The aim here is to find at which biaxial strain in the (0001) plane the volume per atom of ZrHfSe2S2 (P-3m1) comes to 22.2 Å³, within 0.1 Å³. I answer this with PBE+D3(BJ) calculations in VASP. Calculations can be carried out only at the following settings: -2, -1, 0, +1 and +2 %.

The initial calculation at +2 % resulted in 23.7 Å³. It is known that stretching a crystal usually gives it more volume. As my value so far was too high, I moved to +1 %, where the calculation gave 23.3 Å³. The last two runs, joined by a straight line, point to about -1.8 %. At -2 %, the closest available setting, I obtained 22.2 Å³. This lies within the tolerance around the target of 22.2 Å³, so I ended the search after three runs.